Strain along [010] under uniaxial stress required for a target volume per atom in Ru2SiGe (P2_1)

For Ru2SiGe (P2_1), the strain along [010] under uniaxial stress giving a volume per atom of 13.40 Å³, within 0.01 Å³, is located through PET-OMAD-S calculations in UPET 0.3.1. Only the following settings are available for runs: -2.25, -1.5, -0.75 and 0 %.

The search begins at 0 %, with a result of 13.46 Å³.

The value is too high. Since stretching a crystal usually gives it more volume, the next run uses -0.75 %, which gives 13.43 Å³.

A straight-line estimate gives about -1.50 %. The nearest setting, -1.5 %, yields 13.40 Å³.

The result lies within the tolerance, and no further runs are needed.